For GeSn3C2 (I-4m2) I look for the strain along [110] under uniaxial stress that brings the mean nearest-neighbour distance to 2.2805 Å, give or take 0.0006 Å, using PET-OMAD-S in UPET. The settings available to me are -2, -1, 0, +1 and +2 %, and no others.

Run 1, at 0 %, gives 2.2834 Å.

Stretching a crystal usually moves its atoms apart. With the current value too high, that points me to −1 %, and the run there gives 2.2808 Å.

Close enough to 2.2805 Å. I stop the search after two runs.